Using GPAW with r2SCAN+D3(BJ), runs for PbI2 (P6_3mc) at different values of number of layers are made until the electron affinity comes within 0.004 eV of 3.680 eV. Only 1, 2, 3 and 4 layers are available as settings for the runs.

The search starts at 4 layers, which gives 3.767 eV. With the starting run at the edge of the range and its value too high, all remaining candidates lie on one side. Result for 3 layers: 3.754 eV. Not far enough yet. Continuing to 1 layer yields 3.681 eV. Close enough to 3.680 eV. Done after three runs.